We are given 14 crystals of space group R3 and wish to find one whose minimum optical phonon frequency lies within 4 cm⁻¹ of 92 cm⁻¹. The minimum optical phonon frequency is computed for a single candidate at a time, with MACE-MPA-0 in MACE.

The following table lists the volume per atom of the candidates, as found in earlier calculations.

```
candidate,volume per atom (Å³)
TiBe2GeO6,9.691
LaSc2AlO6,12.244
Mn2CoSnO6,11.057
Co3MoGe4,13.339
LuGaO3,12.146
Co3RhSi4,11.447
ScAlGaInO6,10.755
ScAl2Ga5O12,9.894
MgZn5Se6,24.342
ScAl2InS6,19.641
YAl3O6,9.894
MnSnSe3,24.852
Li2BiSbO6,12.352
AlIn3O6,11.900
```

For crystals of space group R3, earlier results indicate that the minimum optical phonon frequency is mostly lower where the volume per atom is larger. We let this steer the search. The first candidate is AlIn3O6, whose minimum optical phonon frequency comes out at 128 cm⁻¹. To bring the value down, we move to Co3MoGe4, whose volume per atom of 13.339 Å³ is larger. Its result is 105 cm⁻¹. That is too high, so we turn to a crystal with a larger volume per atom: ScAl2InS6, whose volume per atom is 19.641 Å³. It gives 91 cm⁻¹. That matches the target of 92 cm⁻¹, so this crystal is the one sought.